### Adjusting biaxial strain in its plane to reach a target mean nearest-neighbour distance in CuSnO2 (single layer)

This section finds the biaxial strain in its plane at which the mean nearest-neighbour distance of CuSnO2 (single layer) comes to 2.037 Å, within 0.001 Å, using calculations with PBEsol in SIESTA. Calculations are available only at 0, +0.75, +1.5 and +2.25 %.

At +1.5 %, the first calculation gives 2.028 Å.
The value found up to this point is too low. Stretching a crystal usually moves its atoms apart, so the search moves to +2.25 %, where the result is 2.038 Å.
The target is reached within the tolerance, and the search finishes here.
An interpolation between runs places exactly 2.037 Å at about +2.175 %.